The question addressed is which biaxial strain in the (0001) plane gives TaNbN2 (P-6m2) a Fermi velocity of 4.78 ×10⁵ m/s to within 0.03 ×10⁵ m/s. The answer comes from a series of rev-vdW-DF2 calculations in Quantum ESPRESSO. The structures used here were relaxed beforehand with PBEsol, a separate method from the one used for the properties. Runs are possible only at the following settings: -1.5, 0, +1.5 and +3 %.

The initial run is made at 0 % and returns 4.57 ×10⁵ m/s.

As the result is too low and the direction of change is not yet known, the workflow tries -1.5 % next and obtains 4.32 ×10⁵ m/s.

Drawing a straight line through the two most recent results puts the target near +1.3 %, so the next run uses the closest available setting, +1.5 %, and obtains 4.77 ×10⁵ m/s.

This result lies within the tolerance around the target of 4.78 ×10⁵ m/s, so the search stops here after three runs.